We look among 16 crystals of space group P4mm for one whose density is 7.8 g/cm³, to within 0.2 g/cm³. Each candidate is calculated separately with SevenNet-l3i5 in SevenNet. For each candidate we already have the mean atomic mass:

| candidate | mean atomic mass (u) |
|---|---|
| Mg2ZnHgO4 | 47.32 |
| HfNbPb2O6 | 78.18 |
| MnAlCdCu | 64.47 |
| CaTaNO2 | 53.41 |
| Sr2ZrTiO6 | 41.03 |
| SrTi2PbO6 | 48.65 |
| WMoSi3Ge | 72.78 |
| Zn2Ni2SbAs | 74.14 |
| RuWSi3Ge | 73.63 |
| TaNb2SbO10 | 46.32 |
| Fe3NiPtRu | 87.06 |
| TiAlCuPt | 83.37 |
| Mn3Co3Sn2 | 72.38 |
| HfNi2PdGe2 | 91.26 |
| ZrNbPb2O6 | 69.45 |
| Fe2Ag3Pd3 | 94.32 |

The choice is guided by earlier results for crystals of space group P4mm, in which a higher mean atomic mass mostly meant a higher density.

1. The first crystal calculated is Fe2Ag3Pd3. Result: 10.1 g/cm³.
2. Too high, so we go to a lower mean atomic mass: Zn2Ni2SbAs (74.14 u), which gives 8.0 g/cm³.

That fits, so the search stops with this crystal after two runs.